## Finding the biaxial strain in the (0001) plane that gives Co3Ni4Cu3 (P3m1) a target volume per atom

Here we search for the biaxial strain in the (0001) plane that brings the volume per atom of Co3Ni4Cu3 (P3m1) to 10.941 Å³ within 0.030 Å³, using PBEsol in the unnamed code. Keep in mind that runs are possible only at -2, -1, 0, +1 and +2 %.

We begin with -1 %, which gives 10.513 Å³. The value so far is too low. Since stretching a crystal usually gives it more volume, the next run uses +1 %, which gives 10.806 Å³.

A linear estimate from the last two runs puts the target near +1.9 %. We run at +2 %, the closest available setting, and get 10.953 Å³. That is within the tolerance, and the search ends here.